Among 9 crystals of four elements, I look for one whose net spin moment per atom is 0.23 μB within 0.04 μB. Each candidate gets its own PBE calculation in Quantum ESPRESSO. The geometries come from a prior relaxation carried out with PBEsol.

Earlier calculations provide the density of states near the Fermi level for all candidates, as follows.

<table>
<tr><th>candidate</th><th>structure</th><th>DOS within 0.2 eV of the Fermi level (states/eV per atom)</th></tr>
<tr><td>MnCoNi5Pt</td><td>Pmmm</td><td>1.2</td></tr>
<tr><td>Ca3TiAs2C</td><td>P-6m2</td><td>0.6</td></tr>
<tr><td>MnFe2Ni2Pt3</td><td>Pmm2</td><td>0.9</td></tr>
<tr><td>Sr2HfRuO6</td><td>I4/m</td><td>0.3</td></tr>
<tr><td>K2OsBr3Cl3</td><td>Fmm2</td><td>0.5</td></tr>
<tr><td>MnNiPtGe</td><td>F-43m</td><td>0.6</td></tr>
<tr><td>CoPt5Si2Ge</td><td>Pm</td><td>0.5</td></tr>
<tr><td>CoPdTeO</td><td>R3m</td><td>0.6</td></tr>
<tr><td>ScTiAl2O6</td><td>R3</td><td>0.5</td></tr>
</table>

In earlier results for crystals of four elements, the net spin moment per atom was mostly larger when the density of states near the Fermi level was higher. This guides the search.

1. The search begins with MnCoNi5Pt. Its net spin moment per atom is 1.02 μB.
2. Too high, so I move to a lower density of states near the Fermi level and pick MnFe2Ni2Pt3 (0.9 states/eV per atom). The result is 1.48 μB.
3. With MnFe2Ni2Pt3 the result went the wrong way, which shows that the density of states near the Fermi level is not the only factor. I carry on. We are above the target, so we go to Sr2HfRuO6, whose density of states near the Fermi level of 0.3 states/eV per atom is lower. This gives 0.20 μB.

This is the crystal I was looking for, so the search ends here.